**A wanted lattice parameter c for Cu3SbS4 (I-42m), reached by changing the share of S replaced by N**

Goal: the share of S replaced by N at which the lattice parameter c of Cu3SbS4 (I-42m) reaches 10.696 Å, within 0.020 Å. Calculations use r2SCAN in the unnamed code. The available settings are 0, 6.25, 12.5 and 25 %. No others can be run.

At 0 %, the first calculation gives 10.742 Å. Run one was at an extreme setting. The value was above the target. Only one direction is left to search. 6.25 % was tried next. Result: 10.648 Å. The target of 10.696 Å is not met by any setting. It lies between the results for 0 % and 6.25 %. Both miss the tolerance. 0 % gives the closest value, 10.742 Å. Interpolation suggests about 3.1 %.